**Finding the pressure that gives Ag (fcc) a target transverse speed of sound**

The aim of this search is to find the pressure at which the transverse speed of sound of Ag (fcc) reaches 1.903 km/s, within 0.010 km/s. Each run is a PBEsol calculation in VASP. Runs are available only at the following settings: 0, 3, 6 and 9 GPa.

At 0 GPa, the first calculation gives 1.819 km/s. The first run used the setting at one end of the available range, and its result was too low. Only settings on one side of it remain, so the next run uses 6 GPa, which gives 1.965 km/s. A linear estimate from the last two results places the target near 3.5 GPa. The next run is therefore at 3 GPa, the closest setting available, and it gives 1.896 km/s. This result is within the tolerance, so the search ends here.